# Selection by maximum zone-centre phonon frequency without LO shift from crystals of space group P-4m2

This section searches 11 crystals of space group P-4m2 for a maximum zone-centre phonon frequency without LO shift of 467.85 cm⁻¹ ± 8.00 cm⁻¹. Calculations use r2SCAN in VASP, one candidate at a time. The following table lists the known mean atomic mass of each candidate.

```
candidate   mean atomic mass (u)
In3CuP2Te2                  90.6
CdHgS2                      94.3
In3AgP2Te2                  96.2
AlGaIn2N4                   47.8
GaAlAs2                     61.6
HfSiGe2                     88.0
In3AuP2Te2                 107.3
Si3Sn                       50.7
Ga2AsN                      57.1
KIn3Sb2Te2                 110.3
SiGeSn2                     84.5
```

Earlier results for crystals of space group P-4m2 show that those with a higher mean atomic mass mostly have a lower maximum zone-centre phonon frequency without LO shift. This guides the choice of candidates.

1. First calculated: SiGeSn2, with a maximum zone-centre phonon frequency without LO shift of 340.60 cm⁻¹.
2. Below target. A candidate with a lower mean atomic mass is taken: Ga2AsN, mean atomic mass = 57.1 u, giving 469.13 cm⁻¹.

The result matches 467.85 cm⁻¹, so this crystal is the one sought. The search ends after two runs.